To determine the biaxial strain in the (0001) plane at which In4Te2SeS (P3m1) attains a volume per atom of 30.83 Å³, within 0.03 Å³, a series of PBE+D3(BJ) calculations was carried out in GPAW 26.7.0. Calculations are available only at -1.5, -1, -0.5 and 0 %, so the search is confined to these settings.

At 0 %, the initial run yields 31.03 Å³. Because stretching a crystal usually gives it more volume, a result that is too high points to the side of the range where −0.5 % lies, and the run at that setting gave 30.85 Å³. This is close enough to the target of 30.83 Å³, and the search ended after two runs.